Our question concerns GaBAsN (P-6m2): what biaxial strain in the (0001) plane brings its mean nearest-neighbour distance to 1.881 Å, give or take 0.002 Å? To find out, we run PBE+D3(BJ) calculations in Quantum ESPRESSO 7.5. For this task, the runs have been set up at -1, -0.5, 0, +0.5 and +1 % and at no other settings.

As a starting point we take +0.5 %, and the result is 1.911 Å. Our current result is too high, and we know that stretching a crystal usually moves its atoms apart. This tells us which side of the range to search, and the next run, with 0 %, gives 1.901 Å. Fitting a straight line through the last two runs, we expect the target at about -1.00 %, so the next run is at -1 %, the nearest possible setting. It gives 1.882 Å. This lies within the tolerance of the target, so the search ends here.

For reference, all of these runs are collected in the following table in the order they were made.

| strain (%) | mean nearest-neighbour distance (Å) |
|---|---|
| 0.5 | 1.911 |
| 0 | 1.901 |
| -1 | 1.882 |